We searched 15 crystals of three elements for a minimum direct gap of 3.0 eV within 0.1 eV, running r2SCAN+rVV10 in VASP on one candidate at a time. Structural relaxation had been done separately, with PBEsol. Each candidate's mean atomic mass, known beforehand, is listed here.

```
candidate	structure	mean atomic mass (u)
LaYO3	P3m1	55.2
Al3B2N5	R3m	17.3
TiGeO3	R-3	33.7
ScAlO3	C2/m	24.0
Ge3Sn3N8	R3	49.0
HfTiO4	P2_1	48.4
ZrTi3O8	Cm	30.2
NaHS	P2_1/m	18.7
AlIn2P3	P3m1	58.3
Ce2TiO6	P-3m1	47.1
WSnO5	Pmn2_1	54.6
MgCd2S3	I-4m2	57.6
GaInN2	R-3m	53.1
HgGeO3	C2/m	64.2
LiTaO3	Cmcm	47.2
```

Earlier results for crystals of three elements showed that those with a higher mean atomic mass mostly had a smaller minimum direct gap, and this guided the choice. For the first candidate, ScAlO3, the minimum direct gap came out as 5.0 eV. Too high: the next choice was Ce2TiO6, whose mean atomic mass was higher at 47.1 u. The result was 1.3 eV. The linear estimate pointed to a mean atomic mass of about 36.5 u. Among the remaining candidates, TiGeO3 was nearest with 33.7 u, and it gave 1.6 eV. The result was below the target, so ZrTi3O8 came next, at a lower mean atomic mass of 30.2 u. It gave 3.0 eV. This crystal was the one sought, which ended the search.